There are 12 crystals that contain zinc to choose from. We look for one with a band gap of 3.04 eV, within 0.10 eV. The band gap is calculated with HSE06@PBE in GPAW 26.7.0, one candidate at a time. Before these calculations, all structures were relaxed with PBEsol. The mean atomic mass is already known for each candidate. The table lists it.

| candidate | structure | mean atomic mass (u) |
|---|---|---|
| Mg4ZnCdO6 | P-3m1 | 31 |
| MgZn3Hg2S6 | Cm | 68 |
| MgZnO2 | Cmmm | 30 |
| Zn4Te2SeS | Amm2 | 78 |
| Zn3CdSe2S2 | Pm | 66 |
| CaZn3S4 | P3m1 | 46 |
| ZnCdHgS3 | P3m1 | 79 |
| MgZn2HgS4 | P3m1 | 60 |
| Zn2GaInO5 | P6_3/mmc | 44 |
| Zn2SiO4 | Pbam | 32 |
| ZnBeCd4Te4Se2 | P3m1 | 99 |
| K2MgZnF6 | Fm-3m | 28 |

Earlier data on crystals that contain zinc help here. In these, the band gap is mostly smaller where the mean atomic mass is higher. This tells us which candidate to try.

We start with Mg4ZnCdO6. The result is 3.94 eV. Too high. We move to a higher mean atomic mass and choose Zn2GaInO5 (44 u). The result is 3.08 eV. This crystal meets the tolerance. The search ends after two runs.